Search over thickness of a film with (001) faces for Ni2Mo (Immm). Goal: density of states near the Fermi level = 1.06 states/eV per atom within 0.04 states/eV per atom. Runs: PBE, CP2K 2026.2. Runs are available only at 3.8, 7.6, 11.4 and 15.2 Å.

The first calculation, at 15.2 Å, gives 1.00 states/eV per atom. Result of the first run is below the target. That run already sat at the limit of the range, so the search can only move one way. 11.4 Å gives 1.09 states/eV per atom. That meets the tolerance. No further runs needed.